Which of 12 films that contain oxygen has an ionisation energy of 3.8 eV, within 0.2 eV? Candidates are calculated one at a time with PBEsol using the unnamed plane-wave code. Earlier calculations give the mean nearest-neighbour distance for every candidate. They are listed here.

| candidate | crystal structure | film | mean nearest-neighbour distance (Å) |
|---|---|---|---|
| TaNbO5(010) | P2_1/m | 9.6 Å | 1.878 |
| Ba2Cu2O3(100) | C2/m | 19.4 Å | 1.974 |
| Sr2TiO4(100) | I4/mmm | 3.9 Å | 2.038 |
| LiAlO2(001) | P4_12_12 | 14.1 Å | 1.776 |
| NbAlO4(010) | Pbcn | 5.6 Å | 1.799 |
| V2CuO6(100) | P-1 | 6.9 Å | 1.708 |
| Ba3ZnN2O(110) | P4/mmm | 14.4 Å | 2.251 |
| Ba2HfO4(001) | I4/mmm | 20.0 Å | 2.249 |
| ZrHfO4(100) | I-4m2 | 6.0 Å | 1.982 |
| ScVO4(001) | I4_1/a | 10.6 Å | 1.785 |
| SbPO4(010) | P2_1/m | 14.6 Å | 1.648 |
| Li2SO4(001) | P2_1/c | 7.9 Å | 1.602 |

Earlier results for films that contain oxygen show a trend. Those with a larger mean nearest-neighbour distance mostly have a lower ionisation energy. This trend guides the choice of candidates. First, NbAlO4(010) is calculated. It gives 7.5 eV. This lies above the target. Next is Ba2HfO4(001), whose mean nearest-neighbour distance is larger, at 2.249 Å. Its result is 3.8 eV. The search is complete after two runs. This crystal meets the target.